To find which of 13 crystals that contain potassium reaches a band gap of 2.4 eV within 0.2 eV, the band gap is calculated for one candidate after another with PBE+D3(BJ) in SIESTA 5.4.2.

For all candidates, the mean atomic mass is known beforehand:

| candidate | structure | mean atomic mass (u) |
|---|---|---|
| K2IF | P4/mmm | 56.02 |
| K4IF3 | Pm-3m | 42.54 |
| K2BaSnO4 | C2/m | 49.78 |
| RbK5Cl6 | C2/m | 41.14 |
| K2Te | antifluorite | 68.60 |
| KI | rock salt | 83.00 |
| K3BrCl2 | Immm | 44.68 |
| KLaF4 | P-6m2 | 42.33 |
| KCl | rock salt | 37.27 |
| KSr2AsBr2 | P-6m2 | 74.84 |
| KZnF3 | cubic perovskite | 32.29 |
| K2MgH2F2 | I4/mmm | 20.36 |
| K2AuP | Cmcm | 76.53 |

In earlier results for crystals that contain potassium, the band gap is mostly smaller when the mean atomic mass is higher. This is used to choose the next candidate. The search starts with KLaF4, which gives 4.4 eV. This is too high, so the next candidate has a higher mean atomic mass: K2Te, with 68.60 u. It gives 2.3 eV. This crystal meets the criterion, so no further candidates are checked.